A target formation energy sought across crystals that contain selenium

The question considered is which of 13 crystals that contain selenium reaches a formation energy of −0.9906 eV/atom, with a tolerance of 0.0300 eV/atom. The formation energy is computed candidate by candidate, with PBEsol in Quantum ESPRESSO.

The following table gives the known mean atomic mass for all candidates.

```
candidate     structure  mean atomic mass (u)
PdSeS        P2_12_12_1                  72.5
ZnCd3Se2S2          R3m                  78.1
Mg2TeSe              Cm                  63.8
TaVSe5               Pm                  89.5
FeSeS            Pmn2_1                  55.6
Mg6SeSO4          P-3m1                  26.7
CsMgAgSe2         P-4m2                  84.6
Nb2Se5             P2/m                  83.0
Cd4SnTe4Se          R3m                 115.8
ZnCd2Te2Se        I-4m2                 104.1
GaCuSe2            R-3m                  72.8
AgSe        zinc blende                  93.4
Pd2TeSe2S          P2_1                  88.4
```

Earlier results for crystals that contain selenium show that those with a higher mean atomic mass mostly have a higher formation energy. This guides the choice of the next candidate.

1. The search starts with CsMgAgSe2, which gives −0.4085 eV/atom.
2. As the result exceeds the target, the next candidate should have a lower mean atomic mass. Mg2TeSe, with 63.8 u, yields −1.0005 eV/atom.

This value lies within the tolerance, which identifies the crystal sought. The search stops after two runs.